The task is to find, among 12 crystals that contain magnesium, one with a formation energy of −1.13 eV/atom within 0.07 eV/atom. The formation energy is calculated with WC in SIESTA, candidate by candidate.

The mean nearest-neighbour distance of each candidate is known from earlier calculations:

| candidate | structure | mean nearest-neighbour distance (Å) |
|---|---|---|
| KMgZn3AsO3 | Amm2 | 2.090 |
| MgHgSn2As4 | I-4 | 2.637 |
| LiMgF3 | cubic perovskite | 2.108 |
| MgCu2 | cubic Laves | 2.600 |
| Mg2ZnCuO4 | R3m | 2.113 |
| Mg2In4SbAs | Cc | 2.850 |
| MgNi4Ge | P-6m2 | 2.386 |
| MgGa2P2 | R-3m | 2.485 |
| MgTa2Au | Pmmm | 2.771 |
| Sr2MgB2S6 | C2/m | 2.112 |
| MgAlSi | P4/nmm | 2.644 |
| MgZn4CdO6 | R3 | 1.983 |

Earlier results for crystals that contain magnesium show that those with a larger mean nearest-neighbour distance mostly have a higher formation energy. This guides the choice. The first candidate is MgAlSi, with a formation energy of −0.05 eV/atom. The result is above the target, so the next candidate has a smaller mean nearest-neighbour distance. MgNi4Ge, at 2.386 Å, gives −0.16 eV/atom. This is too high, so next is a crystal with a smaller mean nearest-neighbour distance: KMgZn3AsO3, with 2.090 Å. It gives −1.16 eV/atom. That matches the target of −1.13 eV/atom, so this crystal is the one sought. The search ends after three runs.